The question is which of 9 crystals of space group R-3m that contain boron has a Debye temperature of 820 K, within 20 K. I answer it by calculating the candidates one after another with PBEsol in VASP. For every candidate I already have the mean atomic mass, given in this table.

\begin{tabular}{lr}
\hline
candidate & mean atomic mass (u) \\
\hline
TaW2B6 & 68.17 \\
YHf2B6 & 56.75 \\
Ti2VB6 & 23.50 \\
Zr2HfB6 & 47.31 \\
ZrTa2B6 & 57.55 \\
Sr2BIN2 & 56.83 \\
ZrHf2B6 & 57.01 \\
CrB3 & 21.11 \\
TiNb2B6 & 33.17 \\
\hline
\end{tabular}

Earlier results for crystals of space group R-3m that contain boron indicate that the Debye temperature tends to be lower when the mean atomic mass is higher, so I chose candidates with this in mind.

Starting with Zr2HfB6, I get 846 K for the Debye temperature. Above target, so the next candidate is Sr2BIN2, with a higher mean atomic mass of 56.83 u. It gives 233 K. Since the result is too low, I moved to YHf2B6, whose mean atomic mass is lower at 56.75 u. The result is 746 K. At this stage I have no further candidate to try. According to my results and the rule behind the search, the mean atomic mass of the wanted crystal should be between 47.31 u and 56.75 u, and none of the untried crystals lies there. The closest I reached was 846 K, for Zr2HfB6.